# Tuning CaTiO3 (I4/mcm) to a wanted band gap by varying the strain along [110] under uniaxial stress

At what strain along [110] under uniaxial stress does CaTiO3 (I4/mcm) reach a band gap of 4.404 eV, to within 0.007 eV? Calculations with G0W0@HSE06 in VASP can settle this. The crystal structures were relaxed beforehand with HSE06, not with the method used for these values. The settings available are -1.5, -0.75, 0, +0.75 and +1.5 %. No other values can be run.

The first run, at 0 %, gives 4.372 eV.

Too low, but a single run doesn't show the trend. A second run at +1.5 % gives 4.300 eV.

The linear estimate through the last two runs is about -0.67 %. Running the nearest setting, -0.75 %, gives 4.401 eV.

The result is within the tolerance around the target, which ends the search after three runs.